For B4AsP3 (I-42m), I want the strain along [001] under uniaxial stress that puts the band gap at 1.736 eV, within 0.030 eV. The runs use HSE06 in VASP. The geometries used here had been relaxed with PBEsol in advance. Runs were possible only at -3, -2, -1 and 0 %, so the answer is limited to these settings.

At 0 %, the first result is 1.904 eV.

At the extreme setting used first, the computed value is too high. The remaining settings lie on a single side, and -2 % is taken next. It gives 1.546 eV.

A linear estimate from the last two runs puts the target near -0.9 %, so I run at -1 %, the closest available setting. It gives 1.741 eV.

This result is within the tolerance, which ends the search after three runs.